For C11F7 (C2/m), I'm looking for the pressure that gives a density of 2.090 g/cm³ ± 0.040 g/cm³, using optPBE-vdW in VASP 6.6.1. The runs are limited to the following settings: 0, 2, 4 and 8 GPa.

At 0 GPa the result is 1.985 g/cm³. The value so far is too low. Since pressure raises the density, the next run goes to 4 GPa, which gives 2.284 g/cm³.

Drawing a straight line through the last two results puts the target near 1.4 GPa. I ran the nearest setting, 2 GPa, and got 2.164 g/cm³. Neither 0 GPa nor 2 GPa gets within the tolerance, although the target of 2.090 g/cm³ lies between their results and the two settings are neighbours. Closest result: 2.164 g/cm³, from 2 GPa. By linear interpolation the target corresponds to about 1.2 GPa.